The target was an electron affinity of 4.602 eV, within 0.040 eV. The candidates were 13 films with (11-20) faces that contain arsenic. I calculated one at a time, with HSEsol in VASP 6.6.1. The structures were relaxed with PBEsol before these calculations. Here is the band gap of each candidate from earlier calculations.

<table>
<tr><th>candidate</th><th>crystal structure</th><th>film</th><th>band gap (eV)</th></tr>
<tr><td>Ga3SbAs2(11-20)</td><td>P3m1</td><td>4.1 Å</td><td>1.94</td></tr>
<tr><td>GaIn2As3(11-20)</td><td>P3m1</td><td>4.2 Å</td><td>2.16</td></tr>
<tr><td>AlBSbAs(11-20)</td><td>R3m</td><td>3.8 Å</td><td>1.94</td></tr>
<tr><td>AlGa2SbAs2(11-20)</td><td>P3m1</td><td>8.3 Å</td><td>1.42</td></tr>
<tr><td>Al2AsP(11-20)</td><td>R3m</td><td>3.9 Å</td><td>2.81</td></tr>
<tr><td>Ga4InSbAs4(11-20)</td><td>R3m</td><td>6.2 Å</td><td>0.70</td></tr>
<tr><td>Al2InAsP2(11-20)</td><td>P3m1</td><td>6.0 Å</td><td>1.07</td></tr>
<tr><td>Al5As2P3(11-20)</td><td>R3m</td><td>7.9 Å</td><td>1.88</td></tr>
<tr><td>Ga2In2AsPN2(11-20)</td><td>–</td><td>7 Å, P at the surface</td><td>0.38</td></tr>
<tr><td>AlIn2Sb2As(11-20)</td><td>P3m1</td><td>8.9 Å</td><td>1.46</td></tr>
<tr><td>GaAlAs2(11-20)</td><td>P3m1</td><td>10.0 Å</td><td>1.94</td></tr>
<tr><td>In3As2P(11-20)</td><td>P3m1</td><td>8.5 Å</td><td>1.64</td></tr>
<tr><td>GaInAs2(11-20)</td><td>R3m</td><td>8.3 Å</td><td>1.66</td></tr>
</table>

Among films with (11-20) faces that contain arsenic, a larger band gap mostly goes with a smaller electron affinity. That guides the choice here. Al5As2P3(11-20) came first, with a result of 4.203 eV. That is too low, so I picked a crystal with a smaller band gap: AlGa2SbAs2(11-20), at 1.42 eV. It gave 3.962 eV. AlGa2SbAs2(11-20) went the wrong way, despite the rule of thumb. Band gap clearly isn't the whole story. The search continued. As the result falls short of the target, the search turns to a crystal with a smaller band gap, namely Ga2In2AsPN2(11-20) (0.38 eV), and obtains 4.591 eV. The answer is Ga2In2AsPN2(11-20), with 4.591 eV. I needed three runs in total.